Screening crystals that contain chromium for a given maximum atomic spin moment

Which of 13 crystals that contain chromium has a maximum atomic spin moment of 1.245 μB, within 0.090 μB? To answer this, candidates are calculated one after another using PBEsol in GPAW. The volume per atom of each candidate is known from earlier calculations and is listed below.

```
candidate   structure  volume per atom (Å³)
MnCrB8           C2/m                 7.258
KCrS2            R-3m                19.613
ZrCrCN         P4/mmm                10.809
MnCrP8             C2                14.626
VCr2O4         spinel                10.468
NbCrSe2O10         P4                12.137
Zn2CrFe        P4/mmm                12.762
CrH2         fluorite                 5.549
Cr2HgS4        spinel                18.823
CrCo2Si       Heusler                10.858
NbCrSe2         P-6m2                20.341
Mg2CrB6        P6/mmm                 8.781
LaCrAsO        P4/nmm                17.866
```

Among crystals that contain chromium, a larger volume per atom has mostly gone with a larger maximum atomic spin moment in earlier results. This trend is used to choose which candidate to try.

1. MnCrB8 is taken first, and its maximum atomic spin moment is 0.523 μB.
2. The value falls short of the target, so the next candidate should have a larger volume per atom. ZrCrCN, at 10.809 Å³, gives 2.292 μB.
3. A straight line through the two most recent results gives an estimated volume per atom of 8.707 Å³ for the target. Mg2CrB6, whose volume per atom of 8.781 Å³ is the nearest available, gives 1.190 μB.

This is the crystal that was sought, and the search ends here.